The task is to find the biaxial strain in the (0001) plane at which Zn3TeSeS (P3m1) has an in-plane stress of −2.27 GPa, within 0.30 GPa, using Stillinger-Weber in LAMMPS 22 Jul 2025. Calculations are available only at the following settings: -1.5, -0.75, +0.75 and +1.5 %.

The run at +1.5 % comes first and gives 2.62 GPa. Because more stretching needs more tensile stress and the value so far is too high, +0.75 % is the setting to try next. It gives 1.38 GPa. Drawing a straight line through the last two results puts the target near −1.46 %. At −1.5 %, the nearest setting, the value is −3.01 GPa. The target lies between the results at −1.5 % and +0.75 %, so the next run is at −0.75 %. It gives −1.45 GPa. No available setting meets the target of −2.27 GPa. The results for the neighbouring settings −1.5 % and −0.75 % bracket it, but neither lies within the tolerance. The closest is −1.5 %, with −3.01 GPa. A straight line between the two results reaches the target at about −1.14 %.